# Screening crystals of three elements by band gap

The target is a band gap of 1.101 eV, within 0.050 eV, and the candidates are 10 crystals of three elements. Calculations with HSE03 in VASP 6.6.1 are run for one of them at a time. The crystal structures were relaxed beforehand with rev-vdW-DF2. The mean atomic mass is already known for each candidate, as listed below.

```json
[
  {"candidate": "MgSn5O6", "structure": "P4mm", "mean atomic mass (u)": 59},
  {"candidate": "Zr2TiS6", "structure": "C2/m", "mean atomic mass (u)": 47},
  {"candidate": "TiPbCl6", "structure": "R3", "mean atomic mass (u)": 58},
  {"candidate": "Ge2SeS", "structure": "Pmn2_1", "mean atomic mass (u)": 64},
  {"candidate": "GeBi2Te4", "structure": "R-3m", "mean atomic mass (u)": 143},
  {"candidate": "BaSn3O4", "structure": "Cm", "mean atomic mass (u)": 70},
  {"candidate": "Cu2PBr", "structure": "P-6m2", "mean atomic mass (u)": 59},
  {"candidate": "CdSnTe2", "structure": "P4mm", "mean atomic mass (u)": 122},
  {"candidate": "CdPTe3", "structure": "R-3", "mean atomic mass (u)": 105},
  {"candidate": "Sc2Ge2Te5", "structure": "P-3m1", "mean atomic mass (u)": 97}
]
```

For crystals of three elements, earlier results suggest that where the mean atomic mass is higher, the band gap is mostly smaller. That points us toward the next candidate. The first candidate is GeBi2Te4, and its band gap comes out as 0.745 eV. Too low. The next candidate, CdSnTe2, has a lower mean atomic mass of 122 u and gives 0.000 eV. With CdSnTe2, the value went the wrong way despite the rule of thumb. Evidently the mean atomic mass is not the only factor, and the search goes on. Since the value is too low, we pick a candidate with a lower mean atomic mass. That is BaSn3O4, at 70 u, which yields 1.133 eV. This is the crystal we were looking for, and the search ends here.